## The band gap of crystals that contain oxygen: finding a match to a target

Which of 13 crystals that contain oxygen has a band gap of 1.346 eV, within 0.100 eV? The band gap is calculated with PBE+D3(BJ) in GPAW 26.7.0, one candidate at a time. Relaxation of the structures was done separately, with PBE. The candidates and their known mean atomic mass are as follows:

```
candidate           mean atomic mass (u)
SnSiO4 (P-3m1)                      35.1
AlAsO4 (P3_121)                     27.7
Ca3SiO5 (R3m)                       25.4
SiGeO4 (C2)                         27.5
ZnO (rock salt)                     40.7
GeO2 (P4_2/mnm)                     34.9
AlGaIn2O6 (Cm)                      42.2
ZnSiO3 (R32)                        28.3
AlGa3Cu4O8 (P-3m1)                  38.6
ZnCdO2 (P4/mmm)                     52.4
LiAgI2O6 (P3)                       46.5
MgGeO3 (I4/mcm)                     29.0
Si2GeO6 (C2)                        25.0
```

Among crystals that contain oxygen, a higher mean atomic mass mostly goes with lower values of band gap, according to earlier results. The search uses this.

Calculated first, AlAsO4 gives 3.928 eV. This is above the target. A candidate with a higher mean atomic mass should help, and AlGaIn2O6 has one, at 42.2 u. Its result is 1.376 eV. The search therefore ends here with the crystal sought.